Using PBEsol in Quantum ESPRESSO, I look for the pressure at which the volume per atom of Al2Cu (I4/mmm) equals 12.904 Å³, within 0.060 Å³. Keep in mind that the calculations cover just 0, 3, 6, 9 and 12 GPa. Values in between were not computed.

My first run, at 0 GPa, gives 14.202 Å³. The current result is too high. I use the fact that pressure lowers the volume per atom to choose the side, and run 3 GPa. The result is 13.813 Å³.

A straight line through the last two runs reaches the target at about 10.0 GPa. The nearest setting available is 9 GPa, and it gives 13.211 Å³. By a straight line through the two most recent points, the target lies at about 12.1 GPa. At 12 GPa, the closest setting I can use, I get 12.946 Å³. This meets the target of 12.904 Å³ within the tolerance, and the search stops.

I summarize the runs described so far in this table, keeping the order in which they were done.

```json
[
  {"pressure (GPa)": 0, "volume per atom (Å³)": 14.202},
  {"pressure (GPa)": 3, "volume per atom (Å³)": 13.813},
  {"pressure (GPa)": 9, "volume per atom (Å³)": 13.211},
  {"pressure (GPa)": 12, "volume per atom (Å³)": 12.946}
]
```